We look for the biaxial strain in the (100) plane at which ZrO2 (Pca2_1) has a mean nearest-neighbour distance of 2.059 Å. A difference of 0.001 Å is allowed. The runs use PBEsol in VASP 6.6.1. The choice is limited to -1, 0, +1 and +2 %. A run at a setting in between is not possible.

We begin with +1 % and obtain 2.078 Å.
So far the result is too high. Because stretching a crystal usually moves its atoms apart, the next setting is −1 %. It gives 2.059 Å.
The value matches 2.059 Å within the tolerance, and no further run is needed.